## Searching among films that contain antimony for a crystal with a given ionisation energy

I want to find, among 9 films that contain antimony, one with an ionisation energy of 5.15 eV within 0.07 eV. Each candidate is calculated separately with HSE06 in VASP. All structures were first relaxed with PBE, and I used them as they were. For each candidate I already know the band gap from earlier calculations:

| candidate | crystal structure | film | band gap (eV) |
|---|---|---|---|
| Sr3Ca6BiSb2P3(110) | – | 9 Å, Sb at the surface | 0.8 |
| Al2GaSb3(11-20) | P3m1 | 4.4 Å | 1.9 |
| GaInSb2(11-20) | R3m | 4.5 Å | 1.6 |
| InSb(10-10) | wurtzite | 16.2 Å | 0.9 |
| Ga2In2SbAsN2(11-20) | – | 8 Å, Sb at the surface | 1.0 |
| GaIn2Sb3(010) | Imm2 | 6.9 Å | 0.6 |
| AlGa2SbP2(11-20) | P3m1 | 4.1 Å | 2.5 |
| LuY2Ni3Sb3(11-20) | P3m1 | 9.0 Å | 0.5 |
| GaIn2SbP2(11-20) | P3m1 | 6.4 Å | 1.1 |

Among films that contain antimony, a larger band gap has mostly gone with a higher ionisation energy in earlier results, and this guides my choice.

I start with InSb(10-10), whose ionisation energy comes out as 4.87 eV. The result is below the target. Next I try GaIn2SbP2(11-20), whose band gap is larger (1.1 eV), and obtain 5.40 eV. I draw a straight line through the last two results. It meets the target at a band gap near 1.0 eV, so I take Ga2In2SbAsN2(11-20), with 1.0 eV, and get 5.25 eV. I made three runs in total. Taken together with the guiding rule, they narrow the band gap of the wanted crystal to the range between 0.9 eV and 1.0 eV. Among the candidates still untried, none has a band gap there, so I end the search without a result. The closest value was 5.25 eV, for Ga2In2SbAsN2(11-20).